For CuSbPCl (P3m1), we look for the biaxial strain in the (0001) plane at which the volume per atom comes to 20.18 Å³, allowing a deviation of 0.03 Å³. Each run uses PET-MAD-S 1.6+D3(BJ) in UPET. Calculations are available only at the following settings: -2.25, -1.5, -0.75 and 0 %.

We begin at -1.5 % and obtain 20.40 Å³. The value so far is too high. Because stretching a crystal usually gives it more volume, the next setting should lie on the side this indicates, so we try -2.25 %. It gives 20.19 Å³. That value lies close enough to the target of 20.18 Å³, and the search stops after two runs.